To find at which biaxial strain in its plane the ionisation energy of Hf2TeSeS2 (single layer) comes to 5.426 eV, within 0.007 eV, we ran calculations with PBEsol in GPAW 26.7.0. The available settings are limited to 0, +0.5, +1 and +1.5 %, and no runs are possible between or beyond them.

The search begins at +1 %. The result is 5.521 eV. Since the result is too high and the direction is not known from a single run, we try +1.5 %. This gives 5.566 eV. The straight line through the last two points crosses the target at about -0.06 %. Running at 0 %, the closest available setting, gives 5.425 eV. The value falls within the tolerance of the target, which completes the search in three runs.

For reference, all runs are collected in the following table in the order they were made.

| strain (%) | ionisation energy (eV) |
|---|---|
| 1 | 5.521 |
| 1.5 | 5.566 |
| 0 | 5.425 |